For Zn2PbSbP (P4mm), we look for the pressure at which the lattice parameter a equals 4.0625 Å within 0.0080 Å. Each run uses PBE in VASP. The setting must come from the list 0, 1, 2, 3 and 4 GPa, as these are the only values at which a run is possible.

We begin at 0 GPa and obtain 4.1048 Å. The value so far is too high. Since pressure usually shortens the lattice parameters, the next run moves to 2 GPa, which gives 4.0210 Å. A straight line through the two latest runs meets the target near 1.0 GPa. The closest setting on offer is 1 GPa. It returns 4.0654 Å. The value falls within the tolerance, which concludes the search.